The question was at which biaxial strain in the (100) plane the strain normal to the plane of TiPtSi (Pnma) would reach 2.35 %, within 0.20 %, and we answered it with PBE calculations in VASP. Only the settings -2.4, -1.2, +1.2 and +2.4 % are admissible for the calculations.

We started at +1.2 % and got -1.10 %.

Since a crystal that is stretched in a plane usually gets thinner across it, and our value was too low, we went to -2.4 % next. It came out at 2.39 %. So we had hit the target within the tolerance and stopped.